**A target formation energy among crystals that contain mercury**

We're looking through 14 crystals that contain mercury for a formation energy of -1.2810 eV/atom, with a tolerance of 0.0700 eV/atom. The formation energy of each candidate is calculated with r2SCAN in the unnamed code as we go. What we have to start with is the mean atomic mass of each one:

```
candidate,mean atomic mass (u)
Hg3SI (Pm-3m),152
Zn2Hg2TeS3 (P3m1),94
Zn2HgS3 (I2_12_12_1),71
AlGaCu10Hg4 (Cmmm),96
ZnHgSe2 (Pna2_1),106
Cu2HgSiTeSeS2 (Cm),78
Mg2Cd2HgTe3Se2 (C2),101
Mg2CuHg3O6 (C2/m),67
HgPbF3 (R3c),93
Cu2HgSnS4 (I-4),72
Hg2BiBr (R-3m),173
Be3HgO4 (I-42m),36
Hg5Te4Se (R3m),159
ZnHgSe2 (P6_3mc),106
```

Going by earlier results for crystals that contain mercury, those whose mean atomic mass is higher mostly have a formation energy that is higher. That steers the next pick.

1. We start with Zn2Hg2TeS3, whose formation energy comes out as -0.4605 eV/atom.
2. That is too high, so a crystal with a lower mean atomic mass comes next: Be3HgO4, with a mean atomic mass of 36 u. It gives -2.0320 eV/atom.
3. Taking a straight line through the last two results, the target lands at a mean atomic mass near 64 u, so we try Mg2CuHg3O6, at 67 u, and get -1.2691 eV/atom.

So the search is over, since this crystal is the one being looked for.